Which of 13 crystals of space group Cmmm has a maximum zone-centre phonon frequency without LO shift of 174.6 cm⁻¹ within 20.0 cm⁻¹? Maximum zone-centre phonon frequency without LO shift is calculated one candidate at a time with MACE-MPA-0 in MACE 0.3.16.

Already known mean atomic mass per candidate:

| candidate | mean atomic mass (u) |
|---|---|
| Ta3AlC4 | 77 |
| GeSnS4 | 53 |
| Ca3ZnO4 | 31 |
| Sr3ZnO4 | 49 |
| CaLiCu4 | 50 |
| VBiSe4 | 96 |
| TiSiGe2O8 | 29 |
| Mn3Ni4Pd | 63 |
| ZrSnO4 | 46 |
| Mn3Zn2Au | 82 |
| TaRu3O8 | 51 |
| TaV | 116 |
| Mg3ZnO4 | 25 |

The search is guided by earlier results for crystals of space group Cmmm: where the mean atomic mass is higher, the maximum zone-centre phonon frequency without LO shift is mostly lower. Starting with Sr3ZnO4: maximum zone-centre phonon frequency without LO shift 468.6 cm⁻¹. The value is above the target, so the next candidate has a higher mean atomic mass. This is Mn3Zn2Au (82 u), which gives 221.1 cm⁻¹. The last two results, joined linearly, point to a mean atomic mass of about 88 u. Of those left, VBiSe4 is closest (96 u). Result 199.1 cm⁻¹. Linear estimate: mean atomic mass of about 112 u. Closest remaining candidate TaV (116 u) gives 174.7 cm⁻¹. Close enough to 174.6 cm⁻¹, so this is the crystal sought.